Calculations with PBE in VASP are used to find the biaxial strain in the (001) plane at which the mean nearest-neighbour distance of AlIn2Sb2As (Imm2) equals 2.6765 Å to within 0.0020 Å. Within this work, runs are possible at -4.5, -3, -1.5 and 0 % and at no other settings.

At 0 %, the first run yields 2.7055 Å.

It is known that stretching a crystal usually moves its atoms apart. With the present value too high, the next run therefore uses −3 %, which yields 2.6769 Å. This is within the tolerance, so the search ends here.